### A target formation energy among crystals that contain aluminium

Let's search 16 crystals that contain aluminium for one whose formation energy comes to -0.80 eV/atom, within 0.09 eV/atom, calculating one candidate at a time with SevenNet-l3i5 in SevenNet. We can write down the mean nearest-neighbour distance for each candidate, since earlier calculations already give it:

| candidate | structure | mean nearest-neighbour distance (Å) |
|---|---|---|
| AlIn6Sb7 | R3 | 2.81 |
| Al2W | antifluorite | 2.64 |
| TiAlCo8W2 | P3m1 | 2.44 |
| Al8NiCuMo2 | P4/mmm | 2.55 |
| Al4InN5 | R-3m | 2.08 |
| YAl2N3 | P-3m1 | 2.15 |
| AlIn3P4 | Cm | 2.48 |
| YScAlIn2N5 | Imm2 | 2.23 |
| CeAl2PbO6 | R32 | 2.02 |
| NaAlSi | P4/nmm | 2.76 |
| Al3SbAsP | Cm | 2.47 |
| Al5GaSb6 | Pm | 2.69 |
| Al4SbAs3 | Amm2 | 2.52 |
| AlCo6Mo | P-6m2 | 2.49 |
| Al2SnO5 | Pnma | 1.82 |
| AlCu7 | P-6m2 | 2.57 |

Earlier results for crystals that contain aluminium show that those with a larger mean nearest-neighbour distance mostly have a higher formation energy, so we use that to choose.

The first candidate is TiAlCo8W2, and it gives -0.20 eV/atom. The result exceeds the target, and the search turns to a smaller mean nearest-neighbour distance. The choice is YScAlIn2N5, at 2.23 Å, which yields -0.76 eV/atom. So this is the crystal we were looking for.